## Screening crystals that contain silicon for a given band gap

Which of 11 crystals that contain silicon has a band gap of 3.889 eV, within 0.200 eV? The band gap is calculated with HSE03 in VASP, one candidate at a time. The crystal structures used here come from relaxations done with PBE.

Known mean atomic mass for all candidates:

```
candidate          mean atomic mass (u)
TiSiC2 (R3m)                       25.0
Si3GeO8 (C2)                       23.7
HfSiO4 (I4_1/amd)                  45.1
Si3Ge5 (P-43m)                     55.9
SiC (R3m)                          20.0
WSi2 (P6_422)                      80.0
SiGe3O8 (Cc)                       31.2
Si2GeSnO8 (Cmmm)                   31.3
TiSi2O6 (C2)                       22.2
SiGe (P3m1)                        50.4
SiGeN2O (Cc)                       28.9
```

Guide for the search: among crystals that contain silicon, the mean atomic mass and the band gap have mostly moved in opposite directions in earlier results, a higher mean atomic mass going with a smaller band gap.

Run 1: WSi2, with a band gap of 0.345 eV. Going to a lower mean atomic mass because the value is too low: SiGe, mean atomic mass 50.4 u, result 1.039 eV. Result below target. Next candidate SiGeN2O, whose mean atomic mass of 28.9 u is lower. It gives 4.971 eV. A straight line through the last two results puts the target at a mean atomic mass of about 34.8 u. Nearest of those left is Si2GeSnO8, at 31.3 u, and it gives 3.760 eV. Match found: this is the crystal that was looked for. Search closed.